Which of 11 crystals that contain sulfur has a band gap of 3.5 eV, within 0.1 eV? The band gap is calculated for one candidate at a time with LDA in ABINIT 10.8.3. Before these calculations, the structures were relaxed with PBE.

The mean atomic mass of each candidate is already known:

| candidate | structure | mean atomic mass (u) |
|---|---|---|
| Hf2SN2 | P6_3/mmc | 83 |
| Mg3Se2S | I-4m2 | 44 |
| Cd3Se2S | I-4m2 | 88 |
| Sn2SN2 | P6_3/mmc | 59 |
| BeS | wurtzite | 21 |
| Li4SnS3O | Cmc2_1 | 29 |
| Li4TiS3O | Cmc2_1 | 21 |
| TiSiSN2 | Cm | 27 |
| WSO6 | R-3 | 39 |
| Au2S3 | Fdd2 | 98 |
| LiYSO | P3m1 | 36 |

Earlier results for crystals that contain sulfur show that those with a higher mean atomic mass mostly have a smaller band gap. This guides the choice.

Sn2SN2 is calculated first and gives 0.0 eV.

The last result is below the target, so BeS follows, whose mean atomic mass of 21 u is lower. It yields 3.5 eV.

This is the crystal the search was looking for. It took two runs.